Finding a crystal with a given change in volume per atom among germanium-doped crystals

The task was to identify, among 12 germanium-doped crystals, a crystal with a change in volume per atom of 1.882 % ± 0.200 %. I calculated candidates one by one using rigid-ion Morse in LAMMPS. The distance to the site's neighbours of each candidate is known from earlier calculations and is listed below.

```
candidate   crystal structure                      defect  mean distance to neighbours (Å)
MnSnO3                    R3c  Ge-doped, cell of 40 atoms                            1.931
ZnSi2SnO7                  C2  Ge-doped, cell of 33 atoms                            1.720
Ba3SiO5                I4/mcm  Ge-doped, cell of 72 atoms                            1.689
Ni2SiO4                spinel  Ge-doped, cell of 28 atoms                            1.725
Li2SiO3                Cmc2_1  Ge-doped, cell of 36 atoms                            1.707
Mg3ZnSn2O8               R-3m  Ge-doped, cell of 28 atoms                            1.734
MgSiO3                   Imm2  Ge-doped, cell of 30 atoms                            1.881
ZrSiO4                 I4_1/a  Ge-doped, cell of 48 atoms                            1.723
ZnSnO3                    R3c  Ge-doped, cell of 40 atoms                            1.931
TiO2                 I4_1/amd  Ge-doped, cell of 54 atoms                            1.910
SiO2                       P1  Ge-doped, cell of 24 atoms                            1.713
MgZnSnO4                 Imma  Ge-doped, cell of 28 atoms                            1.730
```

Earlier results for germanium-doped crystals link the two properties: a larger distance to the site's neighbours mostly means a smaller change in volume per atom. I pick the candidate accordingly. Starting candidate: Ge-doped MgZnSnO4, result -2.479 %. The result is below the target. Next came Ge-doped Li2SiO3, with a smaller distance to the site's neighbours of 1.707 Å, which gave 1.709 %. With this result inside the tolerance, I have found the crystal, after two runs.